# Screening films with (11-20) faces for a prescribed surface energy

The question to be answered is which of 10 films with (11-20) faces has a surface energy of 0.474 J/m², within 0.070 J/m². The surface energy is calculated for one candidate at a time with PBEsol in VASP 6.6.1.

Earlier calculations give the mean nearest-neighbour distance of the candidates, which is tabulated below.

```
candidate        crystal structure   film  mean nearest-neighbour distance (Å)
MgCu3(11-20)                  R-3m  8.1 Å                                 2.48
Si3GeC2(11-20)                P3m1  6.5 Å                                 1.94
GaIn2Sb3(11-20)               P3m1  6.8 Å                                 2.74
MgCdSe2(11-20)                R-3m  5.9 Å                                 2.70
LiYS2(11-20)                  R-3m  5.8 Å                                 2.56
AlGaSbAs(11-20)                R3m  8.3 Å                                 2.49
TiNb3CN3(11-20)                R3m  7.7 Å                                 2.05
NiCu3(11-20)                  R-3m  6.2 Å                                 2.42
CoPt(11-20)                WC type  6.7 Å                                 2.46
NbSiC2(11-20)               P6_3mc  6.4 Å                                 1.88
```

The selection is guided by earlier results for films with (11-20) faces, in which a larger mean nearest-neighbour distance mostly accompanies a lower surface energy. The search is begun with MgCdSe2(11-20), for which 0.790 J/m² is obtained. This is too high, so a crystal with a larger mean nearest-neighbour distance is taken next: GaIn2Sb3(11-20), whose mean nearest-neighbour distance is 2.74 Å. It gives 0.477 J/m². This crystal meets the target within the tolerance, and no further candidates are examined after two runs.